We seek the pressure at which ZnAg2SnS4 (I-4) has a minimum direct gap of 0.45 eV, to within 0.01 eV. The answer comes from PBEsol calculations run in the unnamed code. No settings other than 0, 2, 4 and 8 GPa can be run.

At 0 GPa, the first calculation gives 0.37 eV.

The opening run, at an outermost setting, returned a value below the target. All remaining candidates lie on one side of it. The search continues with 4 GPa, which gives 0.45 eV.

This lies within the tolerance of the target, and the search ends.